### Searching crystals of four elements for a chosen formation energy

Among 12 crystals of four elements, we calculate the formation energy of one candidate at a time with PBEsol in SIESTA, looking for one within 0.1000 eV/atom of -2.0854 eV/atom.

The table below collects the volume per atom of each candidate, taken from earlier calculations.

| candidate | structure | volume per atom (Å³) |
|---|---|---|
| Mn2CuBiSe4 | Cm | 24.345 |
| Zn2Cd2HgS5 | Cm | 22.912 |
| Ga2B4P3N3 | Cm | 13.491 |
| LaInAu2O4 | C2/m | 17.033 |
| SrHfAl2O6 | R32 | 10.205 |
| Ga4Si2SeS | I-4 | 22.648 |
| ScInBi2O6 | R-3 | 14.366 |
| InAgTeS | I2_12_12_1 | 28.474 |
| Zr2GeSnO8 | P2/m | 12.002 |
| Sc2GaInO6 | P-6m2 | 12.078 |
| CdHg4Te4S | Imm2 | 33.156 |
| HfGeSn4N8 | Pm | 15.816 |

Past results for crystals of four elements point the way, since a larger volume per atom in these crystals has mostly come with a higher formation energy.

The first candidate is Mn2CuBiSe4, with a formation energy of -0.1893 eV/atom.

The value lies above the target. A crystal with a smaller volume per atom should help, so Sc2GaInO6 (12.078 Å³) is next, giving -2.6683 eV/atom.

Drawing a straight line through the last two points suggests a volume per atom of roughly 14.962 Å³. The nearest remaining candidate is ScInBi2O6 (14.366 Å³), which gives -2.0200 eV/atom.

This crystal fits the target of -2.0854 eV/atom, and the search ends here.